## Going through crystals that contain tantalum to hit a chosen formation energy

Out of 14 crystals that contain tantalum, which one has a formation energy of -0.718 eV/atom, within 0.100 eV/atom? We calculate formation energy one candidate at a time with PBE in Quantum ESPRESSO.

From earlier calculations we already know the mean nearest-neighbour distance for every candidate. The table lists them.

\begin{tabular}{lr}
\hline
candidate & mean nearest-neighbour distance (Å) \\
\hline
TaPb2BiO6 (P4/mmm) & 2.24 \\
ScTaPd2Pb2 (R3m) & 2.73 \\
Ti2Ta2CN (Pm) & 2.12 \\
TaMoN2 (P6\_3/mmc) & 2.19 \\
YScTa2O8 (C2) & 1.97 \\
ZrTa2C3 (Pmmn) & 2.25 \\
TaNbGaCo3 (P-6m2) & 2.50 \\
Ba2TaSbO6 (P4/mmm) & 2.25 \\
ZrTa2Nb2WN6 (P-6) & 2.09 \\
TaCuAgPt (Pmmm) & 2.74 \\
TaV2MoO6 (R3) & 2.00 \\
TaAl7Rh3W (P312) & 2.67 \\
ScTaO4 (P-4m2) & 2.02 \\
TaNbAl6 (Cmmm) & 2.72 \\
\hline
\end{tabular}

Earlier results for crystals that contain tantalum show that those with a larger mean nearest-neighbour distance mostly have a higher formation energy. We can use that to guide the choice.

Starting with TaPb2BiO6, the result is -1.485 eV/atom.

This is too low. A crystal with a larger mean nearest-neighbour distance is next. This is TaNbGaCo3, with a mean nearest-neighbour distance of 2.50 Å. It gives -0.248 eV/atom.

Since the result is above the target, we pick ZrTa2C3 with its smaller mean nearest-neighbour distance of 2.25 Å. That gives -0.761 eV/atom.

That's within the tolerance of the target, so we have found our crystal.